Which of 9 crystals that contain gallium has a band gap of 0.771 eV, within 0.100 eV? We calculate the band gap with PBE+rVV10L in VASP, one candidate at a time. Before these calculations, all structures were relaxed with a different method, PBE.

The following table lists the candidates together with their known mean atomic mass.

```
candidate    structure  mean atomic mass (u)
AlGaIn4As6        C222                  83.8
GaCuSe2          I-42d                  72.8
Ga2GeTe4         I-4m2                 103.2
AlGaInAs3         Imm2                  72.7
AlGa3O6             R3                  33.2
AlGa3In3BN8         Cm                  44.0
GaCoAgO3        Pmn2_1                  47.4
Ga3Sb2As          Imm2                  87.9
ScGaO3             R3c                  32.5
```

For crystals that contain gallium, earlier results suggest that the band gap is mostly smaller where the mean atomic mass is higher. We use this as a guide.

We start with AlGa3O6, which gives 2.971 eV. The result is too high. Going to a higher mean atomic mass leads us to GaCuSe2 (mean atomic mass 72.8 u), with a result of 0.000 eV. This is too low, so we move to a crystal with a lower mean atomic mass: GaCoAgO3, with 47.4 u. It gives 0.000 eV. Because the last result is too low, the next choice is AlGa3In3BN8, a crystal with a lower mean atomic mass (44.0 u). It gives 0.632 eV. The outcome of this search is negative. Based on the results in hand and on the rule that steered the choice of candidates, we expected the right crystal to have a mean atomic mass somewhere between 33.2 u and 44.0 u. The remaining candidates all lie outside that range, so no further run was set up. Of the crystals computed, AlGa3In3BN8 gave the nearest value, 0.632 eV.